Question: at which strain along [11-20] under uniaxial stress does the minimum direct gap of Si6SnC7 (R3m) reach 2.335 eV, within 0.003 eV? Calculations with PBE in VASP 6.6.1 answer it. Runs are possible only at -1.5, 0, +1.5 and +3 %.

The first run, at 0 %, gives 2.327 eV. The value is too low. To learn which way it moves, we run at +1.5 % as well and obtain 2.336 eV. This lies within the tolerance, so the search ends after two runs. To reach 2.335 eV exactly, interpolation suggests a setting of about +1.33 %.